Matching a target band gap within crystals that contain cadmium

This search goes through 11 crystals that contain cadmium to find one with a band gap of 0.676 eV, within 0.090 eV. The band gap is calculated for one candidate at a time, using rVV10 in Quantum ESPRESSO 7.5. The structures used here come from an earlier relaxation with PBEsol. Here are the candidates with their known mean atomic mass:

| candidate | structure | mean atomic mass (u) |
|---|---|---|
| LiCdPS4 | I-4 | 39.79 |
| CdCN2 | R-3m | 38.11 |
| GaCd2AgTe4 | I-42m | 114.10 |
| MgZn2CdSe4 | P3m1 | 72.92 |
| MgCd2C3N6 | C2/m | 30.77 |
| CdHg4Te5 | R3m | 155.28 |
| ZnCdTe2 | R3m | 108.25 |
| Cd3HgTe3S | P3m1 | 119.08 |
| HgCdTe2 | R3m | 142.05 |
| Cd2SeS | P3m1 | 83.96 |
| Cd3Sb2 | Pn-3m | 116.15 |

Earlier results for crystals that contain cadmium show that those with a higher mean atomic mass mostly have a smaller band gap. We use that to pick the next candidate.

1. We start with GaCd2AgTe4, which gives 0.365 eV.
2. The result is below the target, so we move to a lower mean atomic mass and try ZnCdTe2, at 108.25 u. It gives 0.628 eV.

This one is close enough to 0.676 eV: ZnCdTe2 gives 0.628 eV. That makes two runs altogether.